Thickness of a film with (100) faces required for a target density of states near the Fermi level in TaWSi4 (C2/m)

The question was at which thickness of a film with (100) faces the density of states near the Fermi level of TaWSi4 (C2/m) reached 0.48 states/eV per atom, within 0.02 states/eV per atom. It was answered with PBE calculations in VASP. Runs were available for 4, 8, 12 and 16 Å, and only for these.

The search began at 4 Å, which gave 0.84 states/eV per atom. With the first run at the end of the range and its value too high, only one direction was left to search. The run at 8 Å followed and returned 0.59 states/eV per atom. A further step in the same direction, to 12 Å, gave 0.49 states/eV per atom. With this the target of 0.48 states/eV per atom was met within the tolerance, and the search stopped.